A target transverse speed of sound among crystals that contain oxygen

This search goes through 9 crystals that contain oxygen for a transverse speed of sound of 3.90 km/s, within 0.10 km/s. PBEsol calculations in VASP 6.6.1 treat one candidate at a time.

The mean atomic mass of each candidate is already known:

| candidate | structure | mean atomic mass (u) |
|---|---|---|
| ZrHfTiSiO8 | I-4 | 39.47 |
| BiPO4 | I4_1/a | 50.66 |
| V2ZnCdO7 | C2 | 35.61 |
| PbO | rock salt | 111.60 |
| SnSiO4 | P2_12_12 | 35.13 |
| BaSrZr2O6 | Fm-3m | 50.34 |
| K3Mo2IO7 | P6_3/mmc | 42.16 |
| ZnCuO2 | P4/mmm | 40.23 |
| BeO | P4_2/mnm | 12.51 |

The choice is guided by earlier results for crystals that contain oxygen: where the mean atomic mass is higher, the transverse speed of sound is mostly lower. The search starts with BeO, which gives 6.65 km/s. The last result is too high. A higher mean atomic mass points to BiPO4 (50.66 u), which gives 2.15 km/s. The last two results, joined by a straight line, reach the target at a mean atomic mass of about 35.82 u. Of those left, V2ZnCdO7 (35.61 u) is closest. It gives 2.29 km/s. That is too low, so the next candidate has a lower mean atomic mass: SnSiO4, at 35.13 u. It gives 4.45 km/s. The search for 3.90 km/s ends without a match. Results so far and the search rule point to a mean atomic mass between 35.13 u and 35.61 u. None of the remaining candidates lies there. Of all four runs, the one for SnSiO4 came closest, at 4.45 km/s.